Using VASP with PBEsol, we go through 13 crystals of space group Pmc2_1, one at a time, to find a mean nearest-neighbour distance of 2.37 Å within 0.03 Å.

The table below gives the known mean atomic mass of each candidate.

| candidate | mean atomic mass (u) |
|---|---|
| Hg2SeS | 128 |
| Y2MgGeSb | 79 |
| Ga2AsN | 57 |
| Fe2SiP | 43 |
| ZrTiO4 | 34 |
| Pd4Si3Ge | 73 |
| MoSiGe | 66 |
| Ru2SiP | 65 |
| MgCuO2 | 30 |
| Zn3MoN4 | 44 |
| Mg3NiSi2O8 | 23 |
| Li2BrCl | 32 |
| CoPdSi2 | 55 |

Earlier results give us a hint for crystals of space group Pmc2_1. Those whose mean atomic mass is higher mostly have a mean nearest-neighbour distance that is larger, so we pick candidates with that in mind.

First up is MgCuO2. Its mean nearest-neighbour distance is 1.95 Å. Since the result is below the target, we pick a crystal with a higher mean atomic mass, namely MoSiGe (66 u). It gives 2.52 Å. Drawing a straight line through the two latest results suggests a mean atomic mass of about 57 u. The closest remaining candidate is Ga2AsN (57 u), which gives 2.10 Å. The last two results, joined by a straight line, call for a mean atomic mass of about 63 u. We take Ru2SiP, the nearest remaining match at 65 u, and get 2.38 Å. With this result within the tolerance, we have found our crystal after four runs in total.